My aim is a crystal among 10 films with (110) faces with an electron affinity of 3.083 eV, give or take 0.100 eV. I run PBE calculations in GPAW for one candidate after another. The crystal structures used here had already been relaxed with PBEsol before I ran these calculations. For each candidate, the band gap from earlier calculations is listed below.

| candidate | crystal structure | film | band gap (eV) |
|---|---|---|---|
| ZnSnP2(110) | I-42d | 8.0 Å | 0.7 |
| HgTe(110) | – | 12 Å, Te at the surface | 0.5 |
| BeSnP2(110) | I-42d | 9.5 Å | 0.5 |
| GaAs(110) | zinc blende | 16.0 Å | 0.9 |
| PbTe(110) | rock salt | 9.1 Å | 0.9 |
| C(110) | diamond | 3.8 Å, H-capped | 2.7 |
| SrSnS2(110) | – | 8 Å, Sn at the surface | 1.0 |
| BeO(110) | P4_2/mnm | 8.2 Å | 5.9 |
| ZnTe(110) | zinc blende | 15.0 Å | 1.7 |
| AlP(110) | zinc blende | 3.9 Å | 2.3 |

For films with (110) faces, the electron affinity is mostly smaller where the band gap is larger, according to earlier results. This guided my choice.

1. The first candidate is SrSnS2(110), with an electron affinity of 4.182 eV.
2. The value is above the target. I therefore chose AlP(110), with its larger band gap of 2.3 eV, and got 3.598 eV.
3. Since the result is too high, I moved to C(110), whose band gap is larger at 2.7 eV. The result is 1.114 eV.

At this stage I have no further candidate to try. According to my results and the rule behind the search, the band gap of the wanted crystal should be between 2.3 eV and 2.7 eV, and none of the untried crystals lies there. The closest I reached was 3.598 eV, for AlP(110).